This search uses PBEsol in VASP 6.6.1 to find out at which pressure the lattice parameter c of CoBiO3 (P4mm) comes to 3.898 Å, within 0.020 Å. The available settings are limited to 0, 5, 10 and 15 GPa.

We start at 15 GPa, which gives 3.824 Å.

The current value is too low. It is known that pressure usually shortens the lattice parameters, so 10 GPa is the sensible next setting. It gives 3.889 Å.

This result is within tolerance, and the search is done.